# Searching crystals of space group P3m1 that contain nitrogen for a wanted elastic constant C12

We search 13 crystals of space group P3m1 that contain nitrogen for an elastic constant C12 of 190.9 GPa, within 6.0 GPa, calculating one candidate after another with MACE-MPA-0 as implemented in MACE. For reference, the following table lists the formation energy of each candidate, taken from earlier calculations.

```
candidate  formation energy (eV/atom)
AlGa4InN6                     -0.5499
GaBSbN                         0.0616
MgGePN                        -0.4557
InAlN2                        -0.6037
HfMoN                         -0.7716
Al2BN3                        -1.0716
In2PN                          0.0332
VWN2                          -0.5256
TiVCN                         -0.9880
Hf2Nb3VN6                     -1.2467
TaNb4CrN6                     -0.9349
TaNb5N6                       -0.7841
B2PN                          -0.2853
```

The choice is guided by earlier results for crystals of space group P3m1 that contain nitrogen: those whose formation energy is higher mostly have an elastic constant C12 that is lower.

The first candidate is TiVCN, with an elastic constant C12 of 159.5 GPa. The last result is too low, which points to a crystal with a lower formation energy. For Hf2Nb3VN6, with -1.2467 eV/atom, we get 191.2 GPa. That makes it the crystal the search was after, and it ends after two runs.